This search looked for a crystal among 14 crystals that contain gallium whose minimum direct gap came to 1.6 eV within 0.2 eV, calculating each candidate in turn with r2SCAN in VASP.

Values of the formation energy, taken from earlier calculations, were available for all candidates and are listed below.

| candidate | structure | formation energy (eV/atom) |
|---|---|---|
| Y3Sc2GaN6 | P2/m | -1.6406 |
| GaIn2N3 | P-3m1 | 0.0198 |
| GaPO4 | Pnma | -2.3250 |
| Sc3GaN4 | P-6m2 | -1.6187 |
| AlGaIn2Sb3As | Amm2 | -0.2695 |
| Ga2In2As3P | R3m | -0.3971 |
| Al2GaInSbAs3 | Cm | -0.4271 |
| Mg2VGaP4 | I-4 | -0.4325 |
| AlGa3As3N | Pmm2 | -0.4196 |
| ScAl2GaS6 | R3 | -1.2744 |
| Ga3AlAs4 | Cm | -0.4895 |
| Al3Ga3Sb5As | P3m1 | -0.2641 |
| Ba2TaGaO6 | Fm-3m | -3.0501 |
| AlGa2N3 | C2/m | -0.6189 |

Earlier results for crystals that contain gallium had shown that those with a higher formation energy mostly had a smaller minimum direct gap. This guided the choice of candidates.

The search started with AlGaIn2Sb3As, for which the result was 0.3 eV.

The result fell short of the target, and AlGa2N3, whose formation energy was -0.6189 eV/atom, was chosen for its lower formation energy. It gave 1.5 eV.

With this result, the crystal that had been sought was found after two runs.